Goal: a maximum zone-centre phonon frequency without LO shift of 701 cm⁻¹, within 20 cm⁻¹, among 15 crystals of space group P-6m2. Method: PET-OMat-S in UPET, applied to one candidate after another.

For each candidate, earlier calculations provide the volume per atom. These values are collected below.

| candidate | volume per atom (Å³) |
|---|---|
| Co2Pt2SiGe | 13.45 |
| Sr2Zn5Cd5 | 22.74 |
| Na6SeC | 23.29 |
| RbCd6Au4 | 23.88 |
| TaW4N5 | 10.49 |
| TaCr5N6 | 8.61 |
| AlW6SiC4 | 12.32 |
| V2CN | 10.42 |
| TaNb2P3 | 16.12 |
| TiMoC2 | 12.01 |
| LaCdGe | 26.14 |
| InCuPd | 16.37 |
| TiNb3N4 | 10.81 |
| HfSiN2 | 10.24 |
| MnGa2PbO6 | 12.63 |

Among crystals of space group P-6m2, a larger volume per atom mostly goes with a lower maximum zone-centre phonon frequency without LO shift. Earlier results show this. It guides which candidate to try next. First candidate: Na6SeC, with a maximum zone-centre phonon frequency without LO shift of 313 cm⁻¹. The last result is too low. So the next candidate has a smaller volume per atom: MnGa2PbO6, at 12.63 Å³. It gives 696 cm⁻¹. That crystal meets the target of 701 cm⁻¹. The search ends after two runs.